For ZrSO (P4/nmm), the biaxial strain in the (001) plane is sought at which the density comes to 5.411 g/cm³, with a tolerance of 0.010 g/cm³. The runs are PBE calculations performed in the unnamed code. Only the settings -1, 0, +1 and +2 % are accessible to the calculations.

The first run, at -1 %, gives 5.620 g/cm³.

The current value is too high. It is known that stretching a crystal usually lowers its density. The search therefore moves to 0 %, which yields 5.552 g/cm³.

A linear estimate from the last two runs gives about +2.1 %. Since +2 % is the nearest available setting, it is used next, yielding 5.418 g/cm³.

With this result inside the tolerance, the search ends.